Among 9 tin-doped crystals, a crystal with a substitution energy of 3.37 eV, within 0.10 eV, is sought. The candidates are calculated individually with r2SCAN in the unnamed code.

Values of the distance to the site's neighbours, known from earlier calculations, are listed for all candidates below.

```json
[
  {"candidate": "Si9Ge5", "crystal structure": "R3m", "defect": "Sn-doped, cell of 42 atoms", "mean distance to neighbours (Å)": 2.55},
  {"candidate": "Ga2Mo2C", "crystal structure": "P6_3/mmc", "defect": "Sn-doped, cell of 40 atoms", "mean distance to neighbours (Å)": 2.93},
  {"candidate": "AlGa2SbAs2", "crystal structure": "P3m1", "defect": "Sn-doped, cell of 24 atoms", "mean distance to neighbours (Å)": 2.73},
  {"candidate": "AlCuSe2", "crystal structure": "I-42d", "defect": "Sn-doped, cell of 32 atoms", "mean distance to neighbours (Å)": 2.59},
  {"candidate": "Zn2AlCuTe4", "crystal structure": "I-42m", "defect": "Sn-doped, cell of 40 atoms", "mean distance to neighbours (Å)": 2.91},
  {"candidate": "La2Ti2O7", "crystal structure": "Fd-3m", "defect": "Sn-doped, cell of 44 atoms", "mean distance to neighbours (Å)": 2.07},
  {"candidate": "ScAlGa2O6", "crystal structure": "R3", "defect": "Sn-doped, cell of 40 atoms", "mean distance to neighbours (Å)": 2.13},
  {"candidate": "HfWN2", "crystal structure": "P-6m2", "defect": "Sn-doped, cell of 36 atoms", "mean distance to neighbours (Å)": 2.26},
  {"candidate": "Al3GaSb2AsP", "crystal structure": "Pm", "defect": "Sn-doped, cell of 32 atoms", "mean distance to neighbours (Å)": 2.64}
]
```

Earlier results for tin-doped crystals show that those with a larger distance to the site's neighbours mostly have a lower substitution energy. This relation guides the choice of the next candidate.

The first candidate is Sn-doped ScAlGa2O6, with a substitution energy of 6.65 eV.

The last value being too high, Sn-doped AlCuSe2 follows, with a larger distance to the site's neighbours of 2.59 Å. It returns 3.32 eV.

This is the crystal that was sought, and the search ends here.